**Screening point defects in crystals that contain tin for a specified maximum gap near the Fermi level**

Among 16 point defects in crystals that contain tin, one with a maximum gap near the Fermi level of 2.77 eV, within 0.09 eV, was to be found. Candidates were calculated one at a time with PBEsol in VASP.

Listed below is the distance to the site's neighbours of each candidate, taken from earlier calculations.

\begin{tabular}{lrrr}
\hline
candidate & crystal structure & defect & mean distance to neighbours (Å) \\
\hline
CdSnO3 & R32 & Nb-doped, cell of 40 atoms & 2.0124 \\
RbKSn2O3 & R-3m & 12.5\% Sb, +1\% biaxial strain in the (0001) plane & 2.0062 \\
TiNiSn & half-Heusler & Zr-doped, cell of 24 atoms & 2.5872 \\
Si4SnC5 & I-4m2 & N-doped, cell of 50 atoms & 1.9323 \\
GeSnBi4Se8 & – & 25\% Pb, sheet & 3.0401 \\
SiSnC2 & P-4m2 & 6.25\% N & 2.0610 \\
SnC & P6\_3mc & 25\% V, +0.8\% biaxial strain in the (0001) plane & 2.0568 \\
Si4Ge5Sn & Cm & Sb-doped, cell of 30 atoms & 2.6517 \\
SnSiO4 & P2\_1 & F-doped, cell of 24 atoms & 1.7729 \\
SiGe2Sn3N8 & C2/m & In-doped, cell of 28 atoms & 2.1766 \\
Si2Ge3SnN8 & Pm & Bi-doped, cell of 28 atoms & 2.1609 \\
Mg2SiSnN4 & I-4 & Sb-doped, cell of 32 atoms & 2.3205 \\
RbSn2P3O12 & R-3 & Pb-doped, cell of 36 atoms & 2.1593 \\
WSnO4 & P2\_13 & In-doped, cell of 24 atoms & 2.2241 \\
Si3Ge2SnN8 & C2 & Ga-doped, cell of 28 atoms & 1.9082 \\
Cu2ZnSnS4 & I-4 & Cr-doped, cell of 32 atoms & 2.2243 \\
\hline
\end{tabular}

Earlier results for point defects in crystals that contain tin show that those with a larger distance to the site's neighbours mostly have a smaller maximum gap near the Fermi level, and this was used to guide the choice of candidates.

The search was started with N-doped Si4SnC5, which gave 0.97 eV. To bring the result up, F-doped SnSiO4 was taken next, as its distance to the site's neighbours of 1.7729 Å is smaller. It gave 2.71 eV. With this value the target of 2.77 eV is reached within the tolerance, and this crystal was taken as the answer after two runs.